This entry seeks, among 15 crystals of space group C2/m, one with a band gap of 7.43 eV, within 0.20 eV. The band gap is calculated for one candidate at a time with G0W0@PBEsol in VASP. Structural relaxation preceded these calculations and was done with PBEsol. Known values of mean atomic mass for all candidates are listed below.

```
candidate   mean atomic mass (u)
YAl2InN4                   39.21
Zn3CdF8                    38.38
Li2ZnGeO4                  26.99
Ga2Si2O7                   27.96
Ta2ZnO6                    58.14
Li2LaBiS4                  61.25
Be3CdF8                    24.29
YScAl2N4                   30.48
Si3GeO8                    23.74
Sc2Si2O7                   23.46
Cs2PdPt2S4                 98.96
In2Si2O7                   36.16
Ba2LaNbO6                  60.25
Si2Ge                      42.93
Rb2TeSe4                   87.77
```

Within crystals of space group C2/m, earlier results link a higher mean atomic mass to a smaller band gap in most cases, which guides the choice of candidates. For YAl2InN4, the first candidate, the calculation gives 2.93 eV. Since the result falls short of the target, Si3GeO8 follows, its mean atomic mass being lower at 23.74 u. The result is 6.61 eV. The value is below the target. A candidate with a lower mean atomic mass, Sc2Si2O7 at 23.46 u, gives 7.32 eV. This is the crystal the search was looking for, found after three runs.